A set density of states near the Fermi level sought among crystals of space group P6_3/mmc that contain molybdenum

The question was which of 9 crystals of space group P6_3/mmc that contain molybdenum came to a density of states near the Fermi level of 1.07 states/eV per atom, within 0.02 states/eV per atom. Candidates were calculated one after the other with PBE in SIESTA. The mean atomic mass of each candidate was already known:

\begin{tabular}{lr}
\hline
candidate & mean atomic mass (u) \\
\hline
ZrMoN2 & 53.80 \\
Co3Mo & 68.19 \\
CrMoN2 & 43.99 \\
Rh3Mo & 101.17 \\
RuMoN2 & 56.26 \\
TaMoN2 & 76.23 \\
Re3Mo & 163.65 \\
MoN & 54.98 \\
WMoN2 & 76.95 \\
\hline
\end{tabular}

For crystals of space group P6_3/mmc that contain molybdenum, earlier results showed mean atomic mass and density of states near the Fermi level rising together: where the mean atomic mass was higher, the density of states near the Fermi level was mostly higher as well. The candidates were chosen accordingly. Started with TaMoN2, which gave 0.34 states/eV per atom. To bring the value up toward the target, a higher mean atomic mass was tried: Re3Mo, at 163.65 u, which gave 1.07 states/eV per atom. Its result lay within the tolerance, so this was the crystal looked for. The search ended after two runs.